Identification of a crystal with a prescribed work function among films with (11-20) faces that contain bismuth

Among 13 films with (11-20) faces that contain bismuth, a crystal with a work function of 4.53 eV within 0.04 eV is sought. The candidates are calculated one after another with PBEsol in VASP. As a starting point, the mean nearest-neighbour distance of each candidate, as determined in earlier calculations, is shown below.

| candidate | crystal structure | film | mean nearest-neighbour distance (Å) |
|---|---|---|---|
| InAu2SnBi2(11-20) | R3m | 9.4 Å | 2.86 |
| CuBi(11-20) | NiAs type | 8.7 Å | 2.62 |
| Mg3Bi2(11-20) | P-3m1 | 9.3 Å | 2.92 |
| Bi2Sb3(11-20) | – | 11 Å, Bi at the surface | 2.91 |
| Al3GaBiAs3(11-20) | R3m | 6.2 Å | 2.49 |
| BiAs(11-20) | R3m | 4.2 Å | 2.77 |
| Bi4Te2Se(11-20) | R-3m | 4.4 Å | 2.89 |
| InNi2AuBi(11-20) | P3m1 | 4.4 Å | 2.58 |
| ZnSiBiAs(11-20) | R3m | 6.2 Å | 2.44 |
| BaAgBi(11-20) | P6_3/mmc | 7.4 Å | 3.00 |
| Lu2BiP(11-20) | R-3m | 8.0 Å | 2.75 |
| SrHfBiSb(11-20) | R3m | 6.4 Å | 2.97 |
| Bi4Te3(11-20) | R-3m | 6.7 Å | 3.02 |

Earlier results indicate that, within films with (11-20) faces that contain bismuth, the work function mostly falls as the mean nearest-neighbour distance rises: those with a larger mean nearest-neighbour distance have a smaller work function. The search was directed on this basis.

The search is begun with ZnSiBiAs(11-20), giving 4.75 eV. The result lies above the target. Accordingly, InNi2AuBi(11-20), whose mean nearest-neighbour distance of 2.58 Å is larger, is calculated next and gives 4.51 eV. The target of 4.53 eV is reached within the tolerance, and the search was completed after two runs with this crystal.